Among 10 crystals of three elements, which one has a volume per atom close to 20.87 Å³? We accept anything within 0.60 Å³. Each run is an HSEsol calculation in VASP 6.6.1.

One thing is known in advance: the mean atomic mass. This table gives it for each candidate.

| candidate | mean atomic mass (u) |
|---|---|
| ZnGeAs2 (I-42d) | 72.0 |
| ZnBeS2 (Pmc2_1) | 34.6 |
| Sn2PbTe3 (P-3m1) | 137.9 |
| CsNa2Sb (Heusler) | 75.2 |
| ZnSnAs2 (I-42d) | 83.5 |
| MgCdTe2 (Pmc2_1) | 98.0 |
| LiGaS2 (I-42d) | 35.2 |
| CsNa2P (Heusler) | 52.5 |
| TiNiGe (half-Heusler) | 59.7 |
| Zn3HgSe4 (P-4m2) | 89.1 |

Earlier results give us a hint for crystals of three elements. Those with a higher mean atomic mass mostly have a larger volume per atom as well. We let this guide the choice.

1. We calculate MgCdTe2 first and get 33.49 Å³.
2. Above target. We go to LiGaS2, with its lower mean atomic mass of 35.2 u, and get 19.48 Å³.
3. The result is too low, so the next mean atomic mass should be higher. CsNa2P has 52.5 u. It gives 26.30 Å³.

Let me write down the range: 35.2 u to 52.5 u. That is where the mean atomic mass of the crystal we want should fall, given the rule and the results so far. Next to it go the untried candidates. None of them fits inside the range. The search closes after three runs, with LiGaS2 nearest at 19.48 Å³.